Calculations with PBE in the unnamed code are used to determine the biaxial strain in the (100) plane at which the maximum atomic spin moment of HfTi2VS8 (Pmmm) equals 0.895 μB, within 0.002 μB. Calculations can be carried out at the following settings only: -2, -1, 0, +1 and +2 %.

A first run is made at 0 %, and a value of 0.984 μB is obtained. This is too high, and from a single run the direction of the next step cannot be known. A second run is therefore made at -2 %, giving 1.036 μB. As the last step led away from the target, the next run is placed on the other side, at +2 %, giving 0.896 μB. This value is accepted, as it lies within the tolerance of the target.